**The biaxial strain in the (001) plane at which Si5Sn (I-4m2) reaches a given mean nearest-neighbour distance**

The target is a mean nearest-neighbour distance of 2.396 Å for Si5Sn (I-4m2), within 0.003 Å. The setting to vary is the biaxial strain in the (001) plane. Each run uses r2SCAN in GPAW 26.7.0. The choice of setting is limited to -3, -1.5, 0, +1.5 and +3 %.

We begin at 0 % and get 2.411 Å.

The result is too high. Recall that stretching a crystal usually moves its atoms apart. We therefore try -3 % and get 2.379 Å.

Draw a straight line through the last two results. It meets the target near -1.4 %. So the next run is at -1.5 %, which gives 2.395 Å.

This is within the tolerance. The search ends.